## The strain along [110] under uniaxial stress at which SnO2 (rutile) reaches a given volume per atom

The runs below search for the strain along [110] under uniaxial stress that gives SnO2 (rutile) a volume per atom of 11.95 Å³, allowing 0.01 Å³ either way. They were done with HSE06 in the unnamed plane-wave code. The settings covered by the runs are -0.8, 0, +0.8 and +1.6 %. No other settings can be checked with this data.

At 0 %, the first calculation gives 12.02 Å³.

The value so far is too high. Since stretching a crystal usually gives it more volume, the next run uses -0.8 %, which gives 11.95 Å³. This is within the tolerance, and the search ends after two runs.